# Searching crystals of space group R-3m for a chosen minimum direct gap

Task: among 14 crystals of space group R-3m, find one whose minimum direct gap is 1.4 eV, within 0.1 eV. The minimum direct gap comes from PBE calculations in GPAW, done one at a time. Earlier calculations give the formation energy for each candidate, as listed below.

| candidate | formation energy (eV/atom) |
|---|---|
| Zr4BiSb3O14 | -2.280 |
| LuTaO4 | -3.051 |
| SiGeO4 | -2.006 |
| LiBiSe2 | -0.722 |
| BaCaCl2F2 | -2.935 |
| CaCN2 | -0.902 |
| HfSn3S8 | -0.640 |
| Zr5SnN8 | -1.180 |
| BaMgC2O6 | -2.168 |
| LiAgCl2 | -1.131 |
| K4ZnAs2 | -0.460 |
| KBiS2 | -0.812 |
| LuOF | -3.742 |
| Pb4BiSb3O14 | -0.911 |

Among crystals of space group R-3m, a higher formation energy mostly goes with a smaller minimum direct gap, according to earlier results. The search uses this as a guide.

The first calculation, for BaMgC2O6, gives 4.2 eV.

Since the value is too high, K4ZnAs2 is chosen next for its higher formation energy, -0.460 eV/atom. It gives 0.8 eV.

A straight line through the last two results puts the target at a formation energy of about -0.761 eV/atom. Of the remaining candidates, LiBiSe2 comes nearest, with -0.722 eV/atom, and gives 1.0 eV.

The last two results, on a straight line, point to a formation energy of about -1.246 eV/atom. Among those left, Zr5SnN8 is closest with -1.180 eV/atom. Its result is 1.4 eV.

This crystal meets the target, which ends the search after four runs.